At which pressure the density of AlBN2 (P-6m2) comes to 2.312 g/cm³, within 0.020 g/cm³, is settled here by calculations with PBE+D3 in Quantum ESPRESSO 7.5. Only the settings 0, 1.5, 3 and 4.5 GPa were available for the runs.

Starting at 0 GPa, the calculation gives 2.167 g/cm³. It is known that pressure raises the density. With the present value too low, the next run therefore uses 1.5 GPa, which yields 2.307 g/cm³. Here the tolerance is met, and the search stops after two runs in total.